Biaxial strain in the (001) plane and the band gap of GeO2 (rutile)

The task is to find the biaxial strain in the (001) plane at which GeO2 (rutile) has a band gap of 3.526 eV, to within 0.009 eV. Calculations with G0W0@PBEsol, run in VASP 6.6.1, are used for this. Before these calculations, the structures had been relaxed with a different method, PBEsol. Runs can be carried out at 0, +0.5, +1 and +1.5 %, and at no other setting.

At +1.5 %, the starting point, the result is 3.469 eV.

Since the first run sat at the end of the available range and fell short of the target, the remaining candidates all lie on one side. +0.5 % is taken next and yields 3.586 eV.

From a linear estimate based on the last two runs, the target should be reached at roughly +1.01 %. The nearest available setting is +1 %, so the next run is made there. It gives 3.526 eV.

This meets the target of 3.526 eV within the tolerance. The search is complete.